Target: a density of 8.9 g/cm³ ± 0.3 g/cm³ for Ni8Si7Ge (Pm). The setting varied is share of Ni replaced by Pt, and each run is a PET-OMat-S calculation in UPET. The available settings are limited to 0, 37.5, 62.5, 87.5 and 100 %.

The search begins at 87.5 %, which yields 11.6 g/cm³.

As the result exceeds the target and one run cannot indicate the way to go, a further calculation is done at 37.5 %, with a result of 8.8 g/cm³.

This is within the tolerance of the target, so the search ends here.